Which biaxial strain in the (001) plane puts the band gap of Al2Ga2SnO8 (C2/m) at 2.52 eV, within 0.01 eV? Calculations with vdW-DF2 in SIESTA settle it. Relaxation was done separately, with PBEsol. Runs are only available at -1, 0, +1 and +2 %.

A first run at 0 % gives 2.72 eV. Too high. With one point the direction is unclear, so a second run at +2 % gives 2.52 eV. This is within the tolerance, and the search is done.